**Finding the pressure at which Ge2CO6 (C222) has a given minimum direct gap**

Exercise: at which pressure does the minimum direct gap of Ge2CO6 (C222) reach 3.577 eV, within 0.020 eV? We answer this with calculations using PBE in the unnamed code. The allowed settings are 0, 2.5, 5 and 7.5 GPa. We cannot run a calculation at any other setting.

First, a run at 0 GPa. This gives 3.222 eV. Since the first run sits at the end of the range and gives a value that is too low, only one direction is open. We try 2.5 GPa. This gives 3.377 eV.

A straight line through the last two runs reaches the target at about 5.7 GPa. The nearest setting available is 5 GPa. It gives 3.497 eV. Fit a straight line to the last two points. The target falls at about 6.7 GPa. So the next run is at 7.5 GPa. It gives 3.576 eV. That is within the tolerance, and no further run is needed.

For reference, the runs are listed below in the order in which they were made.

<table>
<tr><th>pressure (GPa)</th><th>minimum direct gap (eV)</th></tr>
<tr><td>0</td><td>3.222</td></tr>
<tr><td>2.5</td><td>3.377</td></tr>
<tr><td>5</td><td>3.497</td></tr>
<tr><td>7.5</td><td>3.576</td></tr>
</table>